### Selecting one of the films with (11-20) faces by its electron affinity

The task: find, among 12 films with (11-20) faces, one with an electron affinity of 2.2 eV, to within 0.1 eV. Each candidate is calculated separately with r2SCAN in VASP. The atomic positions and cells were first relaxed with PBEsol. We already know the band gap of every candidate from earlier calculations. Here they are.

| candidate | crystal structure | film | band gap (eV) |
|---|---|---|---|
| Ga5SbAs4(11-20) | R3m | 6.1 Å | 0.4 |
| LaLuCO(11-20) | R3m | 7.1 Å | 0.9 |
| MgGeN2(11-20) | P3m1 | 9.6 Å | 1.1 |
| AlSb(11-20) | wurtzite | 6.5 Å | 0.7 |
| KNaI2(11-20) | R-3m | 7.1 Å | 3.9 |
| GaInBiAs(11-20) | R3m | 8.8 Å | 0.8 |
| BN(11-20) | wurtzite | 8.9 Å | 4.4 |
| Al2TeC(11-20) | R3m | 9.1 Å | 0.7 |
| Al4GaP5(11-20) | R3m | 5.8 Å | 0.6 |
| LaAlH6(11-20) | R-3m | 6.4 Å | 2.9 |
| HfTeO(11-20) | P3m1 | 8.8 Å | 1.4 |
| Mg3P2(11-20) | P-3m1 | 6.2 Å | 1.1 |

Among films with (11-20) faces, earlier results link band gap and electron affinity: those with a larger band gap mostly have a smaller electron affinity. This helps us pick. First candidate: MgGeN2(11-20). Result: 3.9 eV. Since the result is too high, we choose a crystal with a larger band gap. This is LaAlH6(11-20), at 2.9 eV. Its result is 2.7 eV. A straight line through the last two results reaches the target at a band gap near 3.6 eV. The closest candidate still left is KNaI2(11-20) (3.9 eV), which gives 1.6 eV. The search ends here without a match. The results so far and the search rule place the wanted band gap between 2.9 eV and 3.9 eV. No untried candidate falls in that range. The closest result is that of LaAlH6(11-20), at 2.7 eV.